Screening films that contain silicon for a target work function

The goal is a work function of 3.826 eV, within 0.030 eV, among 11 films that contain silicon. The candidates are calculated one by one with PBE in GPAW.

From previous calculations we already know the mean nearest-neighbour distance of each candidate. These values are listed here.

| candidate | crystal structure | film | mean nearest-neighbour distance (Å) |
|---|---|---|---|
| Zr9Ga2Si4(100) | – | 11 Å, Ga at the surface | 2.68 |
| ZrNiSi2(100) | Pmn2_1 | 5.8 Å | 2.45 |
| W2Si3Ge(110) | P4mm | 4.6 Å | 2.56 |
| Si2GeC(11-20) | R3m | 7.1 Å | 2.01 |
| CoIrSiGe(100) | P2_1 | 9.3 Å | 2.34 |
| WMoSi4(100) | Cmmm | 6.8 Å | 2.56 |
| TaSi2(0001) | P6_222 | 19.8 Å | 2.59 |
| TaSiC2(10-10) | P6_3mc | 11.1 Å | 1.93 |
| Hf2SiPb(100) | Pmn2_1 | 7.9 Å | 2.73 |
| SiC(010) | Cm | 7.0 Å | 1.71 |
| TiSiGe(110) | F222 | 8.5 Å | 2.55 |

For films that contain silicon, earlier results suggest that the mean nearest-neighbour distance and the work function mostly move in opposite directions, so those with a larger mean nearest-neighbour distance tend to have a smaller work function. This guides the choice.

The search begins with WMoSi4(100), at 4.255 eV. Because the result is too high, we choose Hf2SiPb(100) next, whose mean nearest-neighbour distance of 2.73 Å is larger. Its value is 3.834 eV. That matches the target of 3.826 eV closely enough, and this crystal is the one the search was after.